The question here is at which share of Bi replaced by Sb the density of Bi2Te3 (C2/m) reaches 6.460 g/cm³, within 0.070 g/cm³. We answer it with PBE+D3(BJ) calculations in VASP. Runs can be done at 0, 25, 50, 75 and 100 %, but not at any setting in between or beyond.

A first calculation at 25 % yields 7.491 g/cm³. We are above the target, and with only one run we cannot say which way to go. Trying 75 % gives 6.833 g/cm³.

The last step went the right way but not far enough, so the next run is at 100 %, further on. It gives 6.488 g/cm³. That is close enough to the target of 6.460 g/cm³, so the search ends after three runs.